Among 10 crystals that contain phosphorus, one with a minimum direct gap of 1.81 eV, within 0.07 eV, is sought. Calculations use GLLB-SC in GPAW 26.7.0, one candidate per run. Before the calculations, each structure was relaxed with PBE. The candidates, with their known mean atomic mass:

```
candidate	structure	mean atomic mass (u)
Al2AsP	Cm	40
Al2Cu2SbPCl2	C2	51
K4CdP2	R-3m	47
NaLiP2F12	R-3m	20
AlInAsP	P3m1	62
GaIn2AsP2	Imm2	73
Al4SbAsP2	Cm	46
ZnSiP2	I-42d	39
AlGaInP3	P3m1	51
InP	R-3m	73
```

Earlier results for crystals that contain phosphorus show that those with a higher mean atomic mass mostly have a smaller minimum direct gap. This guides the choice of the next candidate.

The first candidate is InP, with a minimum direct gap of 1.10 eV. The value is too low. AlInAsP, whose mean atomic mass is lower at 62 u, gives 1.48 eV. To raise the value, AlGaInP3 (mean atomic mass 51 u, so lower) is tried: 1.82 eV. With this result inside the tolerance, this crystal is the answer. The search ends.